## NaNO2 (Imm2): effective electron mass controlled by strain along [010] under uniaxial stress

At which strain along [010] under uniaxial stress does NaNO2 (Imm2) attain an effective electron mass of 3.341 mₑ, to within 0.009 mₑ? This was determined from PBE calculations performed with SIESTA. Calculations are available only at the following settings: -0.8, 0, +0.8 and +1.6 %.

An initial calculation at 0 % yields 3.285 mₑ. This lies below the target. A second run at +0.8 %, needed to determine the direction of change, yields 3.344 mₑ. The result is within the tolerance, so no further runs were required. Interpolated between the runs, exactly 3.341 mₑ would be attained at roughly +0.759 %.